We searched for the biaxial strain in the (0001) plane at which LiAlO2 (R-3m) had a band gap of 6.07 eV, allowing a deviation of 0.03 eV. All runs used WC in FLEUR. As a first step, done beforehand, the crystal structures had been relaxed with PBEsol. We could only run calculations at -1, -0.5, 0, +0.5 and +1 %, so we limited the search to these settings.

At 0 %, the first calculation gave 6.38 eV. Too high. One run did not tell us the direction, so we made a second one at −1 % and got 6.66 eV. A linear estimate from the last two runs put the target near +1.11 %. We used +1 %, the closest setting we could take, and obtained 6.09 eV. The value lay within the tolerance, and the search was complete after three runs.